For 8 crystals that contain arsenic, PET-OMAD-S calculations in UPET determine the Young's modulus one crystal at a time until one matches 337.16 GPa within 4.00 GPa. The following table lists the volume per atom for each candidate, taken from earlier calculations.

| candidate | structure | volume per atom (Å³) |
|---|---|---|
| LiLaCdSbAs | Pmmm | 23.343 |
| LaScAs2 | P4/mmm | 24.933 |
| TiAs | rock salt | 16.795 |
| GaPt6As | P4/mmm | 15.028 |
| Ta2Nb2AsN3 | C2 | 12.507 |
| NaFeAs | P4/nmm | 17.156 |
| KSr2AsI2 | P-6m2 | 36.734 |
| Cd2SiGeAsP3 | P1 | 22.163 |

Among crystals that contain arsenic, a larger volume per atom mostly goes with a lower Young's modulus, according to earlier results. The search uses this to pick candidates. The first candidate is LiLaCdSbAs, with a Young's modulus of 58.35 GPa. Since the value is too low, we move to a smaller volume per atom and calculate Ta2Nb2AsN3 (12.507 Å³), which yields 335.96 GPa. With this result inside the tolerance, the search is complete.